A search for a target maximum atomic spin moment of Mn3Co3SbAsP (P-6) by adjusting the pressure

At which pressure does the maximum atomic spin moment of Mn3Co3SbAsP (P-6) come to 3.278 μB, within 0.008 μB? This is answered with calculations using PBE in CP2K. The choice is limited to 0, 2.5, 5 and 7.5 GPa, because runs were possible only at these settings.

A first run at 0 GPa results in 3.381 μB.

With the first run at the limit of the range and its value too high, only the settings on the far side were left to try. 5 GPa came next and gave 3.275 μB. The target is reached at 5 GPa, where the value is 3.275 μB. The search took two runs.